Among 10 crystals that contain tellurium, we look for a band gap of 1.253 eV, allowing 0.070 eV. Candidates are calculated one after another with evGW0@r2SCAN in VASP 6.6.1. We used structures previously relaxed at the r2SCAN level.

The table below gives the known mean atomic mass of every candidate.

```
candidate     structure  mean atomic mass (u)
IrSbTe            P2_13                   147
MgTe          rock salt                    76
HfRuTe     half-Heusler                   136
ZnTe        zinc blende                    96
Zn5Te4Se             Cm                    92
Zn5CdTe6           P31m                   100
MgZn3Te4           P3m1                    91
TiRuTe     half-Heusler                    92
ZrRuTe     half-Heusler                   107
MgTe           P4_2/mnm                    76
```

Earlier results for crystals that contain tellurium show that those with a higher mean atomic mass mostly have a smaller band gap, which guides our choice among them. Starting with Zn5Te4Se, we obtain a band gap of 2.446 eV. The result is above the target. Next is ZrRuTe, with a higher mean atomic mass of 107 u, giving 1.234 eV. The search ends here, since this crystal is the one that matches 1.253 eV.